Finding a crystal with a given elastic constant C44 among crystals of space group P-6m2

The question here is which of 13 crystals of space group P-6m2 has an elastic constant C44 of 245.37 GPa, within 9.00 GPa. The elastic constant C44 is calculated with LDA in VASP, one candidate at a time. Earlier calculations give the volume per atom for every candidate, as shown in the following table.

```
candidate  volume per atom (Å³)
WMo3N4                      9.7
Y4As2S3                    24.0
CsBa2PBr2                  36.7
YAlN2                      13.5
Sc2AlGaO6                  10.4
AgAu2Sn                    20.6
NbW2CN2                    10.2
CsBa2PCl2                  34.1
CsBa2PI2                   40.5
NaNbSeS                    18.1
LaScO3                     17.9
Rb3ICl2                    36.2
Au2PdPt                    15.6
```

We rely on a trend seen in earlier results for crystals of space group P-6m2. Those with a larger volume per atom mostly have a lower elastic constant C44.

For the first candidate, LaScO3, the elastic constant C44 comes out as 29.33 GPa. The value lies below the target. The next candidate, NbW2CN2, has a smaller volume per atom of 10.2 Å³ and yields 240.25 GPa. The search therefore ends with this crystal.